## Search over biaxial strain in the (001) plane for a set band gap in Si2N2O (Cmc2_1)

Target: a band gap of 5.08 eV for Si2N2O (Cmc2_1), within 0.04 eV. The setting varied is biaxial strain in the (001) plane, and each run uses PBEsol in VASP 6.6.1. The choice of setting is confined to -2.4, -1.2, 0, +1.2 and +2.4 %.

The first run, at 0 %, gives 4.94 eV. Too low, but a single run cannot show which way to go. A second run at −1.2 % gives 5.11 eV. The result is close enough to the target, and no further runs are needed.